## Which biaxial strain in the (100) plane puts the density of ZrTi3Si4 (Cmc2_1) where we want it

At what biaxial strain in the (100) plane does ZrTi3Si4 (Cmc2_1) reach a density of 4.49 g/cm³, to within 0.02 g/cm³? Calculations with PET-OMat-S in UPET can settle this. The choice is limited to -3, -1.5, 0, +1.5 and +3 %, so any answer has to be one of those.

The first run, at 0 %, gives 4.58 g/cm³.

The value so far is too high. Since stretching a crystal usually lowers its density, the next setting to try is +1.5 %, and that gives 4.50 g/cm³.

The result is within the tolerance around the target, which ends the search after two runs.